One candidate at a time, the density is calculated with SevenNet-0 in SevenNet 0.13.0 until one of 14 crystals of space group Im-3m gives 5.79 g/cm³ within 0.30 g/cm³. The mean atomic mass is already known for each candidate:

```
candidate    mean atomic mass (u)
TiMo7                       89.94
Al3FeCo4                    46.57
Hf3NbAl12                   59.51
Rb3NaMg4F12                 30.23
Al4Co3Ni                    42.93
Mo3Sb7                     114.02
Mn3Zn4Cu                    61.23
Nb4Co7Ge6                   71.76
W3Sb7                      140.38
Ta3In5                     139.62
Cs4SnPb3F12                 75.00
La3YAl4O12                  40.28
MnGa4                       66.77
Ti3NbAl12                   35.02
```

For crystals of space group Im-3m, mean atomic mass and density have mostly risen together in earlier results: a higher mean atomic mass, a higher density. Candidates are picked accordingly. Starting with MnGa4, the density comes out as 6.30 g/cm³. The result is too high. The next candidate is Hf3NbAl12, with a lower mean atomic mass of 59.51 u. It gives 5.89 g/cm³. The target was 5.79 g/cm³, and this crystal meets it. Search stopped after two runs.